The question is which of 13 crystals of space group Fd-3m has a maximum zone-centre phonon frequency without LO shift of 499 cm⁻¹, within 20 cm⁻¹. I calculated the maximum zone-centre phonon frequency without LO shift with PET-OMat-S in UPET, one candidate at a time. Here is the volume per atom for each candidate, taken from earlier calculations:

```
candidate	volume per atom (Å³)
V2C	11.2
CsMo2O6	15.7
MnTe2	27.2
CsOs2S6	25.3
NaIn	26.3
ZnAu	16.5
La2V2O7	12.9
KOs2S6	24.7
Y2Ti2O7	11.9
AuO2	16.9
Hg2Re2O7	13.1
LiRhO2	9.8
RbRu2O6	14.6
```

Earlier results for crystals of space group Fd-3m show that a larger volume per atom mostly goes with a lower maximum zone-centre phonon frequency without LO shift, so that's a useful guide for picking the next candidate.

CsOs2S6 comes first, at 424 cm⁻¹. Since the result is below the target, I picked a crystal with a smaller volume per atom, KOs2S6 with 24.7 Å³, and got 439 cm⁻¹. That's too low, so next is a crystal with a smaller volume per atom: AuO2, at 16.9 Å³. It gives 467 cm⁻¹. That's below the target. Next is CsMo2O6, whose volume per atom is smaller at 15.7 Å³, and it gives 502 cm⁻¹. This crystal fits 499 cm⁻¹, which means the search is over after four runs.